Finding among crystals that contain tungsten a crystal with a given maximum zone-centre phonon frequency without LO shift

Which of 12 crystals that contain tungsten has a maximum zone-centre phonon frequency without LO shift of 426.23 cm⁻¹, within 20.00 cm⁻¹? The maximum zone-centre phonon frequency without LO shift is calculated for one candidate at a time with PET-MAD-S 1.6 in UPET 0.3.1. The table below lists the volume per atom of each candidate, taken from earlier calculations.

<table>
<tr><th>candidate</th><th>volume per atom (Å³)</th></tr>
<tr><td>VWCO (R3m)</td><td>10.194</td></tr>
<tr><td>Nb2W2CN (P4mm)</td><td>12.767</td></tr>
<tr><td>Zr3WMo2N6 (P3m1)</td><td>11.226</td></tr>
<tr><td>WO3 (ReO3 type)</td><td>13.670</td></tr>
<tr><td>TiW2Si5Ge (I4mm)</td><td>13.761</td></tr>
<tr><td>TaW3CN3 (P3m1)</td><td>10.424</td></tr>
<tr><td>TaW2Mo (Pmmm)</td><td>16.334</td></tr>
<tr><td>WSi2 (P6_222)</td><td>13.262</td></tr>
<tr><td>WMoB4 (R3m)</td><td>9.134</td></tr>
<tr><td>TaWCN (Pmn2_1)</td><td>10.702</td></tr>
<tr><td>AgRu2W (Heusler)</td><td>14.689</td></tr>
<tr><td>WMoC (P3m1)</td><td>12.476</td></tr>
</table>

Earlier results for crystals that contain tungsten show that those with a larger volume per atom mostly have a lower maximum zone-centre phonon frequency without LO shift. The next candidate is chosen with this in mind.

For the first candidate, WO3, the calculation gives 552.51 cm⁻¹. The last result exceeds the target, so AgRu2W is calculated next, with a larger volume per atom of 14.689 Å³. It gives 214.88 cm⁻¹. The last two results, joined by a straight line, meet the target at a volume per atom of about 14.051 Å³. Of the remaining crystals, TiW2Si5Ge (13.761 Å³) is closest. It gives 423.31 cm⁻¹. This value matches 426.23 cm⁻¹ within the tolerance, so this crystal is the one that was looked for.